To find the biaxial strain in the (001) plane at which TiNbSi4 (Amm2) has a volume per atom of 13.91 Å³, within 0.03 Å³, a series of MACE-MPA-0 calculations was run in MACE 0.3.16. Only the settings -4.5, -3, -1.5 and 0 % were available for the runs.

The search begins at −3 %, with a result of 14.11 Å³.

At this point the result is too high. It is known that stretching a crystal usually gives it more volume. This points the search toward −4.5 %, where the value is 13.92 Å³. That value is close enough to the target of 13.91 Å³, and no further runs are needed.